At which strain along [11-20] under uniaxial stress does the minimum direct gap of AlN (wurtzite) reach 3.99 eV, within 0.01 eV? I answer this with PBE calculations in Quantum ESPRESSO 7.5. Before these calculations, I relaxed the crystal structures with PBEsol. The available settings are 0, +0.8, +1.6 and +2.4 %. I cannot run the calculation at any other value.

My first run is at +0.8 % and gives 4.11 eV. Since the result is too high and one point does not show the direction, I add a run at +1.6 %. It yields 4.05 eV.

The straight line through the last two results crosses the target at about +2.40 %. At the nearest setting, +2.4 %, I get 3.99 eV. With that, the target is met and no further runs are needed.